# Finding the pressure that gives CaZrAl2O6 (R32) a chosen lattice parameter c

We ask at which pressure the lattice parameter c of CaZrAl2O6 (R32) reaches 12.489 Å within 0.006 Å, and answer this with PBEsol calculations in Quantum ESPRESSO 7.5. We compute this quantity only at 0, 1.5, 3 and 4.5 GPa.

We start at 0 GPa and obtain 12.528 Å.
So far the value is too high. The known trend that pressure usually shortens the lattice parameters points toward 3 GPa, and the run there produces 12.443 Å.
From a linear estimate, the target lies at about 1.4 GPa. The nearest setting we can use is 1.5 GPa, and it yields 12.485 Å.
The result meets the tolerance, and no further runs are needed.